Selecting crystals of space group R3m that contain arsenic by their minimum direct gap

Among 17 crystals of space group R3m that contain arsenic, we searched for one with a minimum direct gap of 0.435 eV to within 0.050 eV. Each candidate was calculated in turn with PBEsol as implemented in the unnamed plane-wave code. The table below lists the formation energy of each candidate, taken from earlier calculations.

```
candidate    formation energy (eV/atom)
ScBAsP                           -0.194
GaBAs2                            0.041
Ga7As5P2                         -0.335
Al3Ga2As5                        -0.386
Al2In3As2P3                      -0.296
Al4In3As4P3                      -0.336
ZnInAsTe                         -0.288
Al4HgAs4Se                       -0.398
Al2SbAs                          -0.243
Al5Sb4As                         -0.162
Al2In3As5                        -0.268
Cs4CdAsP                         -0.381
Al7SbAs6                         -0.372
MgAl4As4Se                       -0.569
Ga3AlAs4                         -0.345
CaAsCN                           -0.258
Al4CdAs4S                        -0.492
```

In earlier results for crystals of space group R3m that contain arsenic, crystals whose formation energy is higher mostly have a smaller minimum direct gap. We rely on this trend when selecting candidates.

For the first candidate, ScBAsP, the minimum direct gap came out as 0.695 eV. The last result exceeded the target. We therefore moved to a higher formation energy and calculated Al5Sb4As (-0.162 eV/atom), obtaining 0.419 eV. It is therefore the crystal that was looked for. The search required two runs.